# Searching films that contain tin for a target surface energy

16 films that contain tin are candidates. Target surface energy: 2.7 J/m², within 0.1 J/m². Each is calculated in turn with PET-OMat-S in UPET 0.3.1.

The table gives the mean nearest-neighbour distance of each candidate, taken from earlier calculations.

| candidate | crystal structure | film | mean nearest-neighbour distance (Å) |
|---|---|---|---|
| Si3Ge3Sn2C2(010) | Cm | 7.5 Å | 2.09 |
| GaSn(100) | I-4m2 | 8.3 Å | 2.83 |
| Sn5Te4Se(11-20) | R-3m | 4.4 Å | 2.92 |
| Ge2Sn3C(11-20) | P3m1 | 8.1 Å | 2.44 |
| SnPb4Se5(110) | I4/mmm | 9.1 Å | 3.00 |
| SnSb(100) | I-4m2 | 9.1 Å | 3.04 |
| Ca2GeSn(010) | Amm2 | 7.1 Å | 2.90 |
| CuSn(10-10) | NiAs type | 14.6 Å | 2.61 |
| Li2Sn5(100) | P4/mbm | 15.2 Å | 3.01 |
| ZrCuSn2(100) | P4/nmm | 6.2 Å | 2.81 |
| FeSn2(101) | I4/mcm | 6.1 Å | 2.63 |
| NiAg2Sn(100) | Pmn2_1 | 9.1 Å | 2.74 |
| Li2AgSn2(001) | I4_1/amd | 9.9 Å | 2.78 |
| VCo2Sn(110) | Heusler | 4.2 Å | 2.37 |
| Mg2SiSnN4(100) | I-4 | 11.8 Å | 1.88 |
| LiNi2Sn(110) | Heusler | 8.5 Å | 2.52 |

In earlier results for films that contain tin, the surface energy is mostly lower when the mean nearest-neighbour distance is larger. This is used to pick candidates.

1. First candidate: ZrCuSn2(100), surface energy 1.2 J/m².
2. That is too low, so the next candidate has a smaller mean nearest-neighbour distance: Si3Ge3Sn2C2(010), with 2.09 Å. It gives 0.8 J/m².
3. With Si3Ge3Sn2C2(010) the result moved away from the target. So mean nearest-neighbour distance is not all that counts, and the search continues. To bring the result up, we choose Mg2SiSnN4(100), whose mean nearest-neighbour distance of 1.88 Å is smaller. Its result is 2.7 J/m².

This crystal lies within tolerance of the target, and the search is complete.